Target: a volume per atom of 24.62 Å³ for ZrS3 (P2_1/m), within 0.50 Å³, to be reached by adjusting the share of S replaced by Te. Runs use r2SCAN+D3(BJ) in VASP. We can run at 0, 33.3, 66.7, 83.3 and 100 %, nothing in between.

A first calculation at 100 % yields 29.32 Å³. 66.7 % comes next, because the first run, made at an extreme setting, gave too high a value and left settings on one side only. Result: 25.77 Å³. The last change moved toward the target without reaching it, so 0 % is next and gives 20.78 Å³. The target lies between the results at 0 % and 66.7 %, so the next run is at 33.3 %, between them. It gives 23.50 Å³. No setting meets the target of 24.62 Å³. The results of 33.3 % and 66.7 %, neighbouring settings, lie on either side of it, but neither is within the tolerance. Closest is 33.3 %, with 23.50 Å³. A straight line between the two results reaches 24.62 Å³ at about 50 %.